Our question is simple to state: what biaxial strain in the (110) plane brings the mean nearest-neighbour distance of InAgSe2 (P-4m2) to 2.6149 Å, to within 0.0020 Å? Calculations with PBEsol in VASP 6.6.1 will tell us. Runs are available at -1.5, 0, +1.5 and +3 % and at no other settings.

Starting at 0 %, the calculation returns 2.6027 Å. The value so far is too low. We know that stretching a crystal usually moves its atoms apart, so the next setting to try is +1.5 %. It gives 2.6111 Å. That was a step the right way but too small. Going on to +3 % gives 2.6202 Å. None of the available settings gives a result within the tolerance. The target of 2.6149 Å falls between the results for +1.5 % and +3 %, which are neighbours. The closest is +1.5 %, with 2.6111 Å. Linear interpolation between the two results suggests the target would be met at about +2.1 %.